### Target band gap in crystals of two elements: candidate search

Which of 14 crystals of two elements has a band gap of 1.54 eV, within 0.10 eV? The band gap is calculated with rev-vdW-DF2 in Quantum ESPRESSO for one candidate at a time.

Candidates and their known mean atomic mass:

```
candidate	structure	mean atomic mass (u)
Sb4Se3	R-3m	103.42
CdF2	Pnnm	50.14
PbS	P6_3mc	119.63
HgCl2	R-3m	90.50
PbCl2	Cmce	92.70
GeH2	P2_12_12_1	24.88
TaGe	R-3m	126.79
WS2	P6_3/mmc	82.65
PI3	P6_3	102.92
SbAs	Cmc2_1	98.34
TaS2	R-3m	81.69
SnTe2	CdI2 type	124.64
AlTe	R-3m	77.29
Ba2N	R-3m	96.22
```

Earlier results for crystals of two elements show that those with a higher mean atomic mass mostly have a smaller band gap. This guides the choice of candidates.

SbAs is calculated first: 0.00 eV.

That is too low. Next comes a crystal with a lower mean atomic mass: CdF2, at 50.14 u. It gives 2.70 eV.

A straight line through the last two results puts the target at a mean atomic mass of about 70.85 u. Nearest among those left: AlTe (77.29 u), giving 1.00 eV.

Outcome: no match. Expected mean atomic mass: 50.14 u to 77.29 u, based on results to date and the rule guiding the search. Untried candidates in this interval: none. Closest: AlTe, at 1.00 eV. Total: three runs.